Which of 9 crystals of space group P4/mbm has a lattice parameter a of 5.20 Å, within 0.05 Å? We calculate the lattice parameter a for one candidate at a time with LDA in GPAW 26.7.0.

The table below lists the known mean atomic mass for every candidate.

| candidate | mean atomic mass (u) |
|---|---|
| YB2C2 | 26.9 |
| LiTaO3 | 47.2 |
| Ta3Be2 | 112.2 |
| LaB2C2 | 36.9 |
| Ta3Ga2 | 136.5 |
| LuB2C2 | 44.1 |
| Sr2ZrRuO6 | 46.4 |
| ScB2C2 | 18.1 |
| Ta3B2 | 112.9 |

The choice follows a trend in earlier results for crystals of space group P4/mbm: where the mean atomic mass is higher, the lattice parameter a is mostly larger as well. First, we calculate Ta3Ga2 and obtain 6.79 Å. Too high, so we turn to ScB2C2, whose mean atomic mass of 18.1 u is lower. It gives 5.22 Å. The search therefore ends with this crystal as the one sought.